**Identifying a crystal with a required minimum direct gap among sheets that contain molybdenum**

We sought, among 12 sheets that contain molybdenum, a crystal with a minimum direct gap of 1.704 eV, within 0.020 eV. The minimum direct gap was calculated for one candidate at a time with r2SCAN+D3(BJ) in the unnamed code. Each candidate's mean nearest-neighbour distance is already known from earlier calculations, and the values are tabulated as follows.

| candidate | form | mean nearest-neighbour distance (Å) |
|---|---|---|
| W2MoSeS5 | 2 layers | 2.4139 |
| Mo3TeSeS4 | 2 layers | 2.4447 |
| WMoTe2S2 | single layer | 2.5068 |
| MoTeS | single layer | 2.5202 |
| W2Mo3Se7S3 | 2 layers | 2.4658 |
| WMoSe2S2 | 5 layers | 2.4421 |
| WMoO4 | 2 layers | 2.0180 |
| CdMoTeO6 | single layer | 1.8598 |
| WMo2S6 | single layer | 2.4013 |
| WMoSe3S | single layer | 2.4673 |
| MoSeS | 4 layers | 2.4401 |
| MoS2 | 2 layers | 2.4013 |

For sheets that contain molybdenum, earlier calculations indicate that the minimum direct gap is mostly smaller where the mean nearest-neighbour distance is larger. This relation informed the order in which candidates were examined.

1. The first candidate is WMoO4, for which the minimum direct gap comes out at 1.760 eV.
2. As the result exceeds the target, we turned to WMo2S6, whose mean nearest-neighbour distance is larger (2.4013 Å). The calculated value is 1.717 eV.

This crystal meets the requirement, and no further candidates were examined.